The target is a shear modulus of 102.2 GPa, within 5.0 GPa. The candidates are 10 crystals that contain scandium. One candidate at a time is calculated with PBE in SIESTA 5.4.2.

Earlier calculations provide the volume per atom for all candidates. The table gives them.

```
candidate         volume per atom (Å³)
YScP2O8 (I-4m2)                   11.5
MgSc (CsCl type)                  23.2
ScInN2 (P4/mmm)                   12.5
ScP (rock salt)                   18.8
Sc3TiN4 (Pm-3m)                   11.0
Sc3AlN4 (Cmmm)                    10.8
ScTaS2 (P-3m1)                    16.4
Mg3ScAg4 (Im-3m)                  19.2
ScInN2 (P-4m2)                    15.5
Sc2InN3 (Immm)                    12.1
```

The choice of candidate follows a rule for crystals that contain scandium. In earlier results, a larger volume per atom mostly came with a lower shear modulus. The first candidate is ScInN2 (P-4m2). Its shear modulus comes out as 43.0 GPa. The result falls short. Next comes Sc3AlN4, with a smaller volume per atom of 10.8 Å³. The calculation gives 149.5 GPa. The last two results, joined by a straight line, suggest a volume per atom of about 12.9 Å³. Among those left, ScInN2 (P4/mmm) (12.5 Å³) is closest, and it gives 111.0 GPa. The search ends without a match. The results so far and the rule that guided the search place the wanted volume per atom between 12.5 Å³ and 15.5 Å³. No untried candidate has a volume per atom in that range. The closest result was that of ScInN2 (P4/mmm), at 111.0 GPa.